## Finding the thickness of a film with (110) faces at which GaAs (zinc blende) reaches a target minimum direct gap

This search varies the thickness of a film with (110) faces for GaAs (zinc blende) until its minimum direct gap comes within 0.1 eV of 2.1 eV. Each run uses r2SCAN in GPAW 26.7.0. These calculations use structures relaxed earlier with PBE. Runs are possible only at 4.1, 8.1, 12.2 and 16.3 Å.

We start at 8.1 Å and get 1.5 eV. The value is too low. To learn which way it moves, we run at 16.3 Å as well and obtain 1.1 eV.

That step went in the wrong direction. A run on the opposite side, at 4.1 Å, gives 2.1 eV. This meets the target of 2.1 eV within the tolerance, and the search stops.